## Which value of the biaxial strain in the (001) plane brings GaRu (CsCl type) to the wanted strain normal to the plane

To see where the strain normal to the plane of GaRu (CsCl type) comes to −1.3 % within 0.2 %, I varied the biaxial strain in the (001) plane and calculated each case with PET-OMAD-S in UPET 0.3.1. The settings available to me are -1.5, -0.75, +0.75 and +1.5 %, and nothing in between.

At +1.5 %, the first result was −1.6 %. The value so far was too low. Since a crystal that is stretched in a plane usually gets thinner across it, I knew which side to go to, and the next run at +0.75 % gave −0.8 %. I could not find a setting within the tolerance. The target, −1.3 %, lies between what I got for +0.75 % and for +1.5 %, which are next to each other in the list. +1.5 % is closer, with −1.6 %, and linear interpolation suggests the target would be reached near +1.22 %.